Which of the crystals of space group Pm-3n has the wanted density of states near the Fermi level

Which of 14 crystals of space group Pm-3n has a density of states near the Fermi level of 0.65 states/eV per atom, within 0.04 states/eV per atom? To find out, I calculated the density of states near the Fermi level with PBEsol in FLEUR for one candidate after another. The geometries were relaxed with r2SCAN in a separate step before I ran these calculations.

For all candidates the mean atomic mass was known beforehand, as listed here.

```
candidate  mean atomic mass (u)
NiMo3                        87
Ti3Sb                        66
Ta3Rh                       161
Ti3Ge                        54
PtW3                        187
Nb3In                        98
Mo3Ge                        90
Nb3Si                        77
Nb3Ir                       118
W                           184
V3Pb                         90
Ta3Sn                       165
Ti3Ir                        84
Ti3Au                        85
```

Earlier results show that, among crystals of space group Pm-3n, a higher mean atomic mass mostly goes with a lower density of states near the Fermi level. This guided which candidate I tried next.

For the first candidate, NiMo3, I obtained 1.08 states/eV per atom.

Since the result was too high, the next candidate needed a higher mean atomic mass. I chose Nb3Ir, with 118 u, and got 0.66 states/eV per atom.

This crystal is the one I was looking for, so the search ends here.